# Controlling the maximum zone-centre phonon frequency without LO shift of GaInSb2 (R3m) by biaxial strain in the (0001) plane

For GaInSb2 (R3m), we seek the biaxial strain in the (0001) plane at which the maximum zone-centre phonon frequency without LO shift comes to 190.7 cm⁻¹ within 0.6 cm⁻¹, using PBE calculations in VASP. Calculations are available only at -2.4, -1.2, 0, +1.2 and +2.4 %, so the answer must be chosen from these settings.

The first run, at -1.2 %, gives 198.4 cm⁻¹. This is too high, and one run does not show which way to go, so a second run follows at 0 %. It gives 196.3 cm⁻¹. From a linear estimate based on the last two runs, the target should lie near +3.2 %. The run at +2.4 %, the nearest available setting, gives 189.0 cm⁻¹.

Since the runs at 0 % and +2.4 % bracket the target, +1.2 % is tried next and gives 190.5 cm⁻¹. This agrees with the target of 190.7 cm⁻¹ within the tolerance, so the search ends after four runs. Interpolation between the runs puts the exact value of 190.7 cm⁻¹ at about +1.16 %.